**Screening of films that contain indium for a prescribed band gap**

Sought is the crystal among 12 films that contain indium with a band gap of 1.57 eV, within 0.06 eV. The band gap is calculated one candidate at a time with PBEsol in the unnamed plane-wave code. From previous calculations, the mean nearest-neighbour distance is available for each candidate. These values are given below.

| candidate | crystal structure | film | mean nearest-neighbour distance (Å) |
|---|---|---|---|
| InCu4Ag2Sn(100) | – | 9 Å, In at the surface | 2.6467 |
| In3P2N(11-20) | P3m1 | 5.9 Å | 2.3187 |
| Al4In8Cu3Ag3(100) | – | 10 Å, Al at the surface | 2.6432 |
| Sc4InN5(110) | C2/m | 12.1 Å | 2.1117 |
| InN(110) | rock salt | 6.6 Å | 2.2109 |
| In5As3N2(11-20) | R3m | 5.9 Å | 2.3209 |
| AlGaIn2P4(010) | Cm | 10.0 Å | 2.3926 |
| InCuSe2(110) | I-42d | 10.2 Å | 2.4107 |
| ScAl2InN4(11-20) | P3m1 | 6.6 Å | 1.9145 |
| AlIn4Sb2P3(010) | Cm | 4.3 Å | 2.4886 |
| Ti2GaIn4(100) | – | 10 Å, Ga at the surface | 2.8144 |
| In2PN(110) | Pmc2_1 | 10.0 Å | 2.2086 |

Among films that contain indium, a larger mean nearest-neighbour distance has mostly been found together with a smaller band gap in earlier calculations, and the search is guided accordingly. A band gap of 0.69 eV is obtained for In2PN(110), the first candidate. The result is too low. ScAl2InN4(11-20), whose mean nearest-neighbour distance is smaller at 1.9145 Å, follows and gives 1.53 eV. This matches 1.57 eV within the tolerance, so the search is concluded with this crystal.